### Picking from crystals of space group I-4m2 by effective electron mass

Among 13 crystals of space group I-4m2 I want to find one with an effective electron mass of 0.61 mₑ, within 0.02 mₑ. The effective electron mass is computed with PBEsol in GPAW 26.7.0 for one candidate after another.

I start from the band gap of the candidates, which is known from earlier calculations:

```
candidate     band gap (eV)
ZrHfO4                 4.02
RbMg2AsSe              0.55
KLiCdTe2               1.35
Mg2HgSe2S              1.08
KAlF4                  6.45
HfSi2SnO8              2.89
BeCd2Se3               1.04
CsKAgBiI2Br4           0.81
Zn3Te2S                1.04
ScTaO4                 2.68
Ca4SbBr2N              1.35
Zn8Te4SeS3             0.88
Y2MoGeS8               0.68
```

I rely on a pattern seen earlier for crystals of space group I-4m2: those with a larger band gap mostly show a larger effective electron mass.

I start with Ca4SbBr2N, whose effective electron mass comes out at 0.42 mₑ. The result is too low. The next candidate should have a larger band gap, so I take HfSi2SnO8, with 2.89 eV, and obtain 0.42 mₑ. Since the value lies below the target, I choose a crystal with a larger band gap. This is ZrHfO4 (4.02 eV), which gives 0.62 mₑ. The result lies within the tolerance of the target, which makes this the crystal I wanted.